Searching crystals of three elements for a target Debye temperature

Among 11 crystals of three elements, one with a Debye temperature of 577 K to within 10 K is sought. Each candidate in turn is calculated with PET-OMAD-S in UPET. For each candidate the mean nearest-neighbour distance is already known from earlier work of this kind and appears in the table that follows.

```
candidate     structure  mean nearest-neighbour distance (Å)
HfTi3C4           P-43m                                 2.05
ScCuSn     half-Heusler                                 2.66
LaRh2Si2         I4/mmm                                 2.55
In2CdTe4            I-4                                 2.81
Al6RhIr           P-6m2                                 2.68
RuWSi      half-Heusler                                 2.50
Si4Ge5Sn          I-4m2                                 2.43
TiMoN2            P-3m1                                 2.12
Zr4ZnPt            C2/m                                 2.87
Cu2AgPd          P4/mmm                                 2.64
LiRhO2             R-3m                                 2.08
```

The choice of candidates rests on earlier results for crystals of three elements: in these, a larger mean nearest-neighbour distance usually comes with a lower Debye temperature.

1. The first candidate is Cu2AgPd, whose Debye temperature comes out as 303 K.
2. Since the value is too low, TiMoN2 is chosen next for its smaller mean nearest-neighbour distance of 2.12 Å. It yields 782 K.
3. The last two results, joined by a straight line, point to a mean nearest-neighbour distance of about 2.34 Å. The next candidate is Si4Ge5Sn, whose mean nearest-neighbour distance of 2.43 Å comes closest, and it gives 341 K.

Taken together, the results and the rule that guided the search place the wanted crystal at a mean nearest-neighbour distance between 2.12 Å and 2.43 Å. None of the candidates not yet computed falls in this interval, so the search ends without a match. The closest result is that of TiMoN2, at 782 K.